The band gap across crystals of space group P1 and the search for a target value

Which of 15 crystals of space group P1 reaches a band gap of 2.5 eV within 0.1 eV? We answer this by calculating each candidate in turn with r2SCAN+D3(BJ) in VASP 6.6.1. The table below lists the mean nearest-neighbour distance of every candidate from earlier calculations.

```json
[
  {"candidate": "GeSnSe2S2", "mean nearest-neighbour distance (Å)": 2.309},
  {"candidate": "P8Se11O", "mean nearest-neighbour distance (Å)": 2.190},
  {"candidate": "SiSbTe2S", "mean nearest-neighbour distance (Å)": 2.425},
  {"candidate": "HfW2MoSe8", "mean nearest-neighbour distance (Å)": 2.544},
  {"candidate": "GeSn3Se4S4", "mean nearest-neighbour distance (Å)": 2.385},
  {"candidate": "Ge3SnSe4S4", "mean nearest-neighbour distance (Å)": 2.292},
  {"candidate": "In4Se3S", "mean nearest-neighbour distance (Å)": 2.619},
  {"candidate": "Si4TeS7", "mean nearest-neighbour distance (Å)": 2.160},
  {"candidate": "In2TeSe", "mean nearest-neighbour distance (Å)": 2.741},
  {"candidate": "H2SO3", "mean nearest-neighbour distance (Å)": 1.160},
  {"candidate": "Si2Sb2Te3S3", "mean nearest-neighbour distance (Å)": 2.375},
  {"candidate": "P8Se11S", "mean nearest-neighbour distance (Å)": 2.259},
  {"candidate": "Bi3Sb3Te3Se4S2", "mean nearest-neighbour distance (Å)": 2.797},
  {"candidate": "GaB5AsN5", "mean nearest-neighbour distance (Å)": 1.533},
  {"candidate": "P8TeSe11", "mean nearest-neighbour distance (Å)": 2.293}
]
```

Earlier results for crystals of space group P1 show that those with a larger mean nearest-neighbour distance mostly have a smaller band gap. This guides the choice of candidates. The first candidate is Ge3SnSe4S4, and its band gap comes out as 1.8 eV. The value falls short, so we move to Si4TeS7, with a smaller mean nearest-neighbour distance of 2.160 Å. It returns 2.5 eV. That matches the target of 2.5 eV, and the search stops after two runs.